### Selecting from films that contain cadmium by minimum direct gap

Which of 9 films that contain cadmium reaches a minimum direct gap of 1.60 eV, within 0.06 eV? Each candidate is calculated in turn with PBE+D3 in SIESTA.

Earlier calculations give the mean nearest-neighbour distance of each candidate, as listed in the table below.

| candidate | crystal structure | film | mean nearest-neighbour distance (Å) |
|---|---|---|---|
| MgZn3CdSe5(11-20) | R3m | 4.1 Å | 2.461 |
| ZnCdTeSe(11-20) | R3m | 6.4 Å | 2.563 |
| Cd2PI(11-20) | R3m | 8.7 Å | 2.599 |
| CdO(110) | zinc blende | 14.6 Å | 2.191 |
| CdSO4(100) | Pmn2_1 | 6.6 Å | 1.635 |
| CdS(110) | zinc blende | 12.4 Å | 2.513 |
| Cd4SeS3(010) | Cm | 4.2 Å | 2.505 |
| CdHgSeS(11-20) | R3m | 4.2 Å | 2.543 |
| CdHgTeS(11-20) | R3m | 6.6 Å | 2.612 |

The choice is guided by earlier results for films that contain cadmium, in which the minimum direct gap is mostly smaller where the mean nearest-neighbour distance is larger.

1. First, CdHgSeS(11-20) is calculated, giving 1.78 eV.
2. Too high. Moving to a larger mean nearest-neighbour distance, the next candidate is CdHgTeS(11-20) (2.612 Å), which gives 1.22 eV.
3. A straight line through the two latest results suggests a mean nearest-neighbour distance near 2.565 Å. The remaining crystal closest to it is ZnCdTeSe(11-20) (2.563 Å), with a result of 1.64 eV.

This is the crystal in question, and no further candidates need be examined.